Using UPET at the PET-OMAD-S+D3(BJ) level, I search 12 crystals of four elements for a bulk modulus of 54 GPa, with a tolerance of 6 GPa, calculating one candidate at a time.

I start from the mean nearest-neighbour distance values of the candidates, known from earlier calculations and collected in the following table.

\begin{tabular}{lr}
\hline
candidate & mean nearest-neighbour distance (Å) \\
\hline
Al4B3As6N (R3m) & 2.0854 \\
AlInBN3 (Cm) & 1.7257 \\
SrCaAsBr (P4/mmm) & 2.9933 \\
AlIn3Sb3As (R3m) & 2.6039 \\
Mg5Te2Se2S (Imm2) & 2.5609 \\
YSc2AlN4 (Cccm) & 2.1726 \\
GaBiTeO6 (P312) & 2.0235 \\
YSc2GaN4 (Cmmm) & 2.2000 \\
AlGa2BiN4 (Pm) & 1.9495 \\
Si3Ge2SnN8 (Pm) & 1.7742 \\
AlGa2As2N (I-4m2) & 2.2247 \\
In4GeSb2Te (I-42m) & 2.6728 \\
\hline
\end{tabular}

I guide the selection by a trend seen in earlier results for crystals of four elements: a larger mean nearest-neighbour distance mostly comes with a lower bulk modulus.

I begin with GaBiTeO6 and find a bulk modulus of 142 GPa.

The result exceeds the target. I therefore choose AlIn3Sb3As, whose mean nearest-neighbour distance is larger at 2.6039 Å, and obtain 52 GPa.

This crystal matches the target of 54 GPa within the tolerance, so it is the one I was looking for. The search took two runs.